The aim was a minimum direct gap of 1.81 eV for GaInSeS (Pmn2_1), with a tolerance of 0.01 eV, reached by varying the biaxial strain in the (001) plane. All runs were done in GPAW at the r2SCAN level. Runs were available for -2, -1, 0, +1 and +2 %, and only for these.

Starting at 0 %, the calculation returned 1.95 eV. A second run was made at +1 %, because the value was too high and one run did not show the direction. This run gave 1.89 eV. A linear estimate from the last two runs put the target at about +2.3 %. The run was made at +2 %, the closest setting available, and gave 1.81 eV. Since this met the target within the tolerance, the search was complete after three runs.

The table below lists each run described above, in chronological order.

```
strain (%)  minimum direct gap (eV)
0                              1.95
1                              1.89
2                              1.81
```